### Matching a target volume per atom within a set of crystals of four elements

The task is to find, among 9 crystals of four elements, a crystal whose volume per atom is 13.972 Å³ within 0.800 Å³. We use PET-MAD-S 1.6 in UPET and calculate one candidate after the other.

The table below lists the mean atomic mass of each candidate, which is already known.

| candidate | structure | mean atomic mass (u) |
|---|---|---|
| K2Na2PBr | P4mm | 39.2 |
| GaIn4Sb3P2 | Imm2 | 95.6 |
| Zn4CdTe4S | Imm2 | 91.6 |
| ZrHfTi3N5 | Imm2 | 48.3 |
| BaLaAl2Ge2 | Pmm2 | 79.2 |
| Rb2CaZnF6 | P4/mmm | 39.0 |
| LaCd2Ru2B | P4/mmm | 96.1 |
| Ga2InB2N5 | I-4m2 | 34.6 |
| LiGePO4 | I-4 | 24.9 |

For crystals of four elements, a higher mean atomic mass mostly goes with a larger volume per atom, according to earlier results. This helps us decide which candidate to try.

Starting with BaLaAl2Ge2, we get a volume per atom of 25.833 Å³. The value is too high, so we choose K2Na2PBr, which has a lower mean atomic mass of 39.2 u. The calculation gives 30.799 Å³. The result for K2Na2PBr is further off, although the rule of thumb said otherwise. This shows that the mean atomic mass does not tell the whole story. We go on. Since we are above the target, we move to a lower mean atomic mass and try LiGePO4, with a mean atomic mass of 24.9 u. This gives 13.544 Å³. That is close enough to the target of 13.972 Å³, so the search ends with this crystal after three runs.